I looked for the share of Lu replaced by La that brings the density of LuN (rock salt) to 6.814 g/cm³, within 0.300 g/cm³, using PET-OMat-S+D3(BJ) in UPET 0.3.1 and trying one setting after another. I should add that I can only run the calculations at 0, 25, 50, 75 and 100 % and at nothing in between.

The first setting was 50 %, with a result of 8.965 g/cm³. This was above the target, but with only one run I could not tell which direction to take, so I tried 25 % next and got 10.316 g/cm³. Drawing a straight line through the last two results puts the target at roughly 90 %. The closest setting I could use was 100 %, and there the result was 6.962 g/cm³. Since this lies within the tolerance, the search was complete after three runs.